# Finding the biaxial strain in the (111) plane that gives ScS (rock salt) a chosen maximum zone-centre phonon frequency without LO shift

The question for ScS (rock salt) is at which biaxial strain in the (111) plane its maximum zone-centre phonon frequency without LO shift reaches 312.6 cm⁻¹, within 0.9 cm⁻¹. We answer it with PET-MAD-S 1.6 calculations in UPET. We cannot choose the setting freely, because runs are possible only at 0, +1, +2 and +3 %.

Our first run is at +3 %. It gives 305.3 cm⁻¹. Since the first run, made at the end of the range, gave a value that was too low, every setting that could raise it lies on the same side. We take +2 % next and find 312.0 cm⁻¹. This result is close enough to the target of 312.6 cm⁻¹, and the search stops after two runs.